Which of 11 crystals that contain hafnium has a minimum direct gap of 2.7 eV, within 0.1 eV, is determined by calculating the minimum direct gap of one candidate at a time with RPBE in GPAW 26.7.0. Structural relaxation preceded the calculations and was carried out with PBE. Known values of the mean atomic mass are available for all candidates and are given in the following table.

```
candidate,structure,mean atomic mass (u)
HfSi2SnO8,P3,40.11
RbHf2AlS5O,Amm2,64.57
HfTi3O8,P3m1,37.51
ZrHfPb2O6,P4/mmm,78.01
Na2Hf2O5,P4/mmm,53.66
HfSi2O6,C222,36.74
Ba2HfTiO6,Fm-3m,59.70
HfSiGe2N4O2,P1,43.99
ZrHfPb2O6,Cm,78.01
Sc2HfSiO7,Cm,37.13
ZrHfPb2O6,P4mm,78.01
```

Within crystals that contain hafnium, earlier results associate a higher mean atomic mass mostly with a smaller minimum direct gap, which guides the choice.

For the first candidate, RbHf2AlS5O, the minimum direct gap comes out as 1.5 eV.

As the result lies below the target, HfSi2SnO8 is chosen next for its lower mean atomic mass of 40.11 u. It yields 3.5 eV.

The last two results, taken on a straight line, reach the target at a mean atomic mass of approximately 49.89 u. The candidate closest to this value is Na2Hf2O5 (53.66 u), for which the result is 2.7 eV.

With this result the target of 2.7 eV is met within the tolerance, and the search among the crystals ends here.